At which pressure does the volume per atom of CaO (rock salt) attain 12.204 Å³, within a tolerance of 0.070 Å³? This question is addressed by PBEsol calculations in VASP. Runs could be performed exclusively at 0, 4, 8, 12 and 16 GPa, and no intermediate settings were considered.

An initial calculation at 0 GPa yields 13.618 Å³. The current value is too high. As pressure lowers the volume per atom, the appropriate next setting is 8 GPa, for which the calculation returned 12.820 Å³.

The straight line through the preceding two runs meets the target at roughly 14.2 GPa. At the nearest available setting, 16 GPa, the result is 12.214 Å³. The result agrees with the target of 12.204 Å³ within the tolerance, which concludes the search.

All runs described above are collected in the table below, in chronological order.

| pressure (GPa) | volume per atom (Å³) |
|---|---|
| 0 | 13.618 |
| 8 | 12.820 |
| 16 | 12.214 |